Picking one of the crystals that contain tellurium by its band gap

We search 9 crystals that contain tellurium for a band gap of 1.010 eV, allowing a deviation of 0.010 eV. The calculations, one candidate at a time, use LDA in GPAW. Before these calculations, all structures were relaxed with a different method, HSE06+D3. The mean atomic mass of every candidate is known in advance and is given in the following table.

```
candidate	structure	mean atomic mass (u)
W2TeSe2S	P3m1	114.2
Te2C	Pbcn	89.1
Bi6Te3Se4S2	Cm	134.4
Bi6Te3Se4S2	C2/m	134.4
Bi6Te3Se4S2	P-1	134.4
Al2Te5	C2/m	98.9
TeH27C17	P-1	8.0
Al3GaTe10	P1	101.9
Bi2TeSe2	R-3m	140.7
```

The choice of candidates is guided by earlier results for crystals that contain tellurium, in which a higher mean atomic mass mostly comes with a smaller band gap.

We begin the search with Bi6Te3Se4S2 (C2/m), obtaining a band gap of 0.853 eV.

Too low. A crystal with a lower mean atomic mass should bring us closer, so we try W2TeSe2S with 114.2 u, which gives 0.688 eV.

The result for W2TeSe2S moved away from the target, against the rule of thumb, so the mean atomic mass is not all that counts. We continue the search. Since we are below the target, the next candidate should have a lower mean atomic mass. We choose Te2C, whose mean atomic mass is 89.1 u, and get 1.014 eV.

That makes this crystal the one sought, and no further candidates need to be checked.